We searched for the biaxial strain in the (0001) plane that brought the density of SrZrAg2Sn2 (R3m) to 7.067 g/cm³, within 0.010 g/cm³, using PBEsol calculations performed with VASP 6.6.1. The grid of settings comprised -1.6, -0.8, 0, +0.8 and +1.6 % only.

The initial setting was 0 %, giving 7.017 g/cm³. Because stretching a crystal usually lowers its density, and the result up to that point was too low, −1.6 % was chosen next. It gave 7.115 g/cm³. From the last two points, a linear estimate put the target at roughly −0.82 %. The closest setting, −0.8 %, was used next and gave 7.067 g/cm³. This lay close enough to the target of 7.067 g/cm³, and the search stopped after three runs.